For HfZn2GeO6 (R3), the biaxial strain in the (0001) plane is adjusted until the calculated density lies within 0.010 g/cm³ of 7.380 g/cm³. All runs use PET-OMat-S+D3(BJ) in UPET. The set of permitted settings is restricted to -0.8, 0, +0.8 and +1.6 %.

Run 1: at 0 %, result 7.319 g/cm³.

The current result is too low, and stretching a crystal usually lowers its density. The search therefore moves to -0.8 %. Result: 7.385 g/cm³. With this result the target of 7.380 g/cm³ is reached within the tolerance, and the search stops.